**Cd4Hg4Te7Se (P3m1): the biaxial strain in the (10-10) plane for a given volume per atom**

This search looks for the biaxial strain in the (10-10) plane that gives Cd4Hg4Te7Se (P3m1) a volume per atom of 33.6 Å³ ± 0.1 Å³. The runs are made with Stillinger-Weber in LAMMPS. The available settings are limited to 0, +0.8, +1.6 and +2.4 %.

The first run, at +2.4 %, gives 33.9 Å³. So far the value is too high. It is known that stretching a crystal usually gives it more volume. This points to +0.8 % as the next setting. The result is 33.3 Å³.

By a straight line through the last two results, the target lies at about +1.60 %. The nearest setting available is +1.6 %. There the result is 33.6 Å³. This matches the target of 33.6 Å³ within the tolerance. The search stops here.